We determine the biaxial strain in the (110) plane at which the density of ScS (rock salt) reaches 3.71 g/cm³ to within 0.01 g/cm³, using PBEsol calculations performed with VASP 6.6.1. Runs could be performed exclusively at -1.5, -0.75, 0, +0.75 and +1.5 %, and no intermediate settings were considered.

At 0 %, the first result is 3.74 g/cm³. The current value is too high. As stretching a crystal usually lowers its density, the appropriate next setting is +1.5 %, for which the calculation returned 3.67 g/cm³.

A linear estimate based on the last two runs places the target near +0.64 %. The closest available setting is +0.75 %, which yields 3.71 g/cm³. This value lies within the tolerance, and the search therefore ends after three runs.